Searching crystals of space group Im-3m that contain nickel for a specified formation energy

The task is to find which of 11 crystals of space group Im-3m that contain nickel has a formation energy of -0.531 eV/atom, within 0.100 eV/atom. The formation energy is calculated for one candidate at a time with PBE+U in VASP.

The mean atomic mass of each candidate is already known and is listed below.

| candidate | mean atomic mass (u) |
|---|---|
| Na4NiCu3F12 | 28 |
| Gd6Cd4Ni13 | 94 |
| K4Fe3NiF12 | 31 |
| Gd3Ga2Ni6 | 88 |
| K4NiCu3F12 | 32 |
| Gd4Ga12Ni | 90 |
| Eu3Ni6Au2 | 109 |
| K4ZnNi3F12 | 31 |
| Rb4ZnNi3F12 | 41 |
| Na4ZnNi3F12 | 28 |
| Cs4Fe3NiF12 | 49 |

For crystals of space group Im-3m that contain nickel, earlier results indicate that the formation energy is mostly higher where the mean atomic mass is higher. This trend is used to select the next candidate. Gd6Cd4Ni13 is calculated first. Its formation energy is -0.289 eV/atom. The result is too high. The next candidate therefore has a lower mean atomic mass: Gd3Ga2Ni6, at 88 u, which gives -0.497 eV/atom. The result agrees with the target of -0.531 eV/atom within the tolerance, and this crystal is therefore the one that was sought.